## A search over crystals of space group Im-3m that contain gold for a chosen value of formation energy

We have 8 crystals of space group Im-3m that contain gold and want one with a formation energy of 0.1174 eV/atom, allowing 0.0200 eV/atom. Calculations with PET-OMat-S in UPET are made for one candidate at a time.

Below is the mean nearest-neighbour distance of each candidate, taken from earlier calculations.

| candidate | mean nearest-neighbour distance (Å) |
|---|---|
| Y3ScAu4 | 3.08 |
| NbAu7 | 2.87 |
| NiAu4 | 2.51 |
| Au5W3 | 2.81 |
| Au7Mo | 2.86 |
| Au7W | 2.85 |
| Au3W5 | 2.79 |
| FeAu7 | 2.83 |

For crystals of space group Im-3m that contain gold, earlier results suggest that mean nearest-neighbour distance and formation energy mostly move in opposite directions. A candidate with a larger mean nearest-neighbour distance is therefore likely to have a lower formation energy, and we choose accordingly. Our first candidate, Au5W3, has a formation energy of 0.6936 eV/atom. The result is above the target. We therefore try Y3ScAu4, with a larger mean nearest-neighbour distance of 3.08 Å, and obtain -0.8496 eV/atom. A linear estimate from the last two results points to a mean nearest-neighbour distance of about 2.91 Å. Of those left, NbAu7 is nearest at 2.87 Å. It gives 0.1340 eV/atom. This is the crystal we were looking for, and the search ends here after three runs.